At which thickness of a film with (11-20) faces does Zn2AsBr (R3m) have a band gap of 1.6 eV? A deviation of up to 0.1 eV is accepted. The search uses r2SCAN+rVV10 calculations run in the unnamed plane-wave code. The set of accessible settings is limited to 4, 6.1, 8.1 and 10.1 Å.

At 10.1 Å, the first run gives 1.2 eV. Step one took the extreme setting. The value came out too low. This leaves settings on a single side. 8.1 Å is chosen next. The result is 1.6 eV. This matches the target of 1.6 eV closely enough. The search ends.